## Adjusting the pressure to reach a required longitudinal speed of sound of InCuTe2 (I-42d)

The question is at which pressure the longitudinal speed of sound of InCuTe2 (I-42d) reaches 3.79 km/s, within 0.02 km/s. This is answered by calculations with PBEsol in VASP. Only a fixed set of settings can be used for the runs, namely 0, 1.5, 3 and 6 GPa.

At 0 GPa, a value of 3.60 km/s is obtained. 1.5 GPa was taken next, giving 3.71 km/s. This follows because the first run, made at an extreme setting, was too low, so only settings on one side were left.

From a straight line through the two most recent results, the target should be met near 2.6 GPa. The run was made at 3 GPa, the nearest possible setting, giving 3.80 km/s. The result is close enough to the target of 3.79 km/s, and three runs were needed in total.

The table below lists every run mentioned above, in the sequence in which the runs were made.

```
pressure (GPa)  longitudinal speed of sound (km/s)
0                                             3.60
1.5                                           3.71
3                                             3.80
```